### Adjusting biaxial strain in the (111) plane to set the density of CdS (zinc blende)

Calculations with Stillinger-Weber in LAMMPS were used to find the biaxial strain in the (111) plane at which the density of CdS (zinc blende) came to 4.76 g/cm³, to within 0.01 g/cm³. Runs were available for 0, +1, +2 and +3 %, and only for these.

The first run, at +3 %, gave 4.62 g/cm³.

+1 % was run next and gave 4.76 g/cm³. It lay on the side indicated by physics, since stretching a crystal usually lowers its density and the value so far had been too low.

This lay close enough to 4.76 g/cm³, and the search was ended after two runs.